### Adjusting the pressure to reach a target minimum optical phonon frequency in HfNiSi (half-Heusler)

The task is to find the pressure at which HfNiSi (half-Heusler) has a minimum optical phonon frequency of 257 cm⁻¹, within 2 cm⁻¹. For this, calculations are made with PBEsol in GPAW 26.7.0. For this question, the settings at which runs can be carried out are 0, 4, 8 and 16 GPa, and no others.

First, the calculation is run at 0 GPa, giving 247 cm⁻¹. The first run was made at an end of the range, and the value obtained was too low. Only the settings on one side therefore remain, so 8 GPa is tried next. It gives 266 cm⁻¹.

The next setting is found with a straight line through the last two runs, which meets the target at about 4.2 GPa. At 4 GPa, the nearest setting available, a value of 257 cm⁻¹ is obtained. This is within the tolerance, so the search is complete.